At which biaxial strain in the (001) plane does the volume per atom of Si2GeSnO8 (Pm) come to 9.354 Å³, to within 0.020 Å³? We answer this question with MACE-MPA-0 calculations in MACE 0.3.16. Calculations are available only at the following settings: -2, -1, 0, +1 and +2 %.

Starting at 0 %, we obtain 9.549 Å³. Because stretching a crystal usually gives it more volume, a result that is too high tells us on which side of the current setting to look. The next run uses -1 % and yields 9.452 Å³. A linear estimate from the last two results places the target near -2.0 %. We therefore run at -2 %, the nearest setting available, and obtain 9.354 Å³. This value is close enough to 9.354 Å³, and the search is complete after three runs.

We now collect the runs described above in a single table, keeping the order in which they were made.

| strain (%) | volume per atom (Å³) |
|---|---|
| 0 | 9.549 |
| -1 | 9.452 |
| -2 | 9.354 |